## The mean nearest-neighbour distance of crystals of space group P-1 and the search for a set value

We have 8 crystals of space group P-1. We want one whose mean nearest-neighbour distance is 1.8650 Å, give or take 0.0100 Å. The mean nearest-neighbour distance comes from PBE calculations in SIESTA, one crystal after another. We already have the mean atomic mass for all candidates. They are listed here.

```
candidate      mean atomic mass (u)
SiGe2SnO8                     35.00
Hf4ZnAl4Ga2Ag                 94.55
La4Sc3InO12                   49.87
Hf2SiSnO8                     52.65
Hf2TiNbO8                     52.15
MgGe2O5                       31.20
Nb4S5O5                       43.71
CaGe2O5                       33.17
```

We use a trend from earlier results. In crystals of space group P-1, the mean nearest-neighbour distance is mostly larger when the mean atomic mass is higher.

1. First candidate: Hf2TiNbO8. Result: 2.0300 Å.
2. This is too high. So the next crystal should have a lower mean atomic mass. We take Nb4S5O5, with mean atomic mass 43.71 u. It gives 2.0677 Å.
3. The result for Nb4S5O5 moved away from the target. This goes against the rule of thumb. So mean atomic mass is not all that counts. The search goes on. Since the result is too high, we choose a crystal with a lower mean atomic mass. This is MgGe2O5, at 31.20 u. Its result is 1.8584 Å.

This crystal meets the target of 1.8650 Å. The search ends after three runs.